**Identifying a crystal with a set band gap among crystals that contain silicon**

Among 10 crystals that contain silicon, we search for one with a band gap of 2.517 eV within 0.100 eV. Candidates are computed one by one using PBEsol+U in Quantum ESPRESSO. Geometry relaxation had been carried out with r2SCAN before these calculations.

Known values of mean atomic mass for all candidates are given in the following table.

```
candidate  structure  mean atomic mass (u)
TiSiGeO6          P2                 27.18
GaAgSiSe4        I-4                 74.51
TiSiO4        Pmn2_1                 23.32
GaCuSiSe4        I-4                 68.18
SnSiO4        Pmn2_1                 35.13
Hg2SiH2O5       Imm2                 51.13
Rb2SiF6        Fm-3m                 34.78
GaAuSiSe4        I-4                 87.24
ZrSiO4        Pmn2_1                 30.55
LiGaSiSe4        I-4                 60.09
```

For crystals that contain silicon, earlier results show that a higher mean atomic mass mostly goes with a smaller band gap. This trend guides the choice of the next candidate.

1. The first candidate, GaAuSiSe4, gives a band gap of 1.030 eV.
2. Next is GaCuSiSe4, whose mean atomic mass of 68.18 u is lower. Its result is 1.710 eV.
3. Linear estimation from the latest pair suggests a mean atomic mass near 45.56 u, so Hg2SiH2O5 (51.13 u) is next, yielding 0.823 eV.
4. This departure for Hg2SiH2O5 shows that mean atomic mass does not fully determine the outcome. We continue with the remaining candidates. Since the value is too low, ZrSiO4 is tried next, having a lower mean atomic mass of 30.55 u. It yields 2.483 eV.

Since this agrees with the target of 2.517 eV, the search ends with this crystal.